# Looking through crystals of space group R3m that contain selenium for a target volume per atom

The goal here is to find, among 9 crystals of space group R3m that contain selenium, a crystal with a volume per atom of 25.0 Å³, within 0.1 Å³. Each candidate is calculated separately with PBEsol in GPAW. We already have the mean atomic mass for all candidates, as listed below.

| candidate | mean atomic mass (u) |
|---|---|
| Zn2TeSe | 84.33 |
| YSbTeSe | 104.31 |
| MnCdSeS | 69.59 |
| MgZnSe2 | 61.91 |
| CuAsSe2 | 74.10 |
| KTiSe2 | 61.23 |
| Ge4TeSe3 | 81.88 |
| CuSbSe2 | 85.81 |
| CuBiSe2 | 107.62 |

For crystals of space group R3m that contain selenium, a higher mean atomic mass has mostly gone together with a larger volume per atom in earlier results, and this helps us decide which candidate to try. A first calculation for Ge4TeSe3 gives 23.0 Å³. Too low. The next choice is YSbTeSe, with a higher mean atomic mass of 104.31 u, and it yields 28.3 Å³. From a linear estimate, a mean atomic mass of about 90.34 u should hit the target. Of the remaining crystals, CuSbSe2 is closest at 85.81 u, and its result is 25.0 Å³. That is close enough to 25.0 Å³, and the search among the crystals is complete.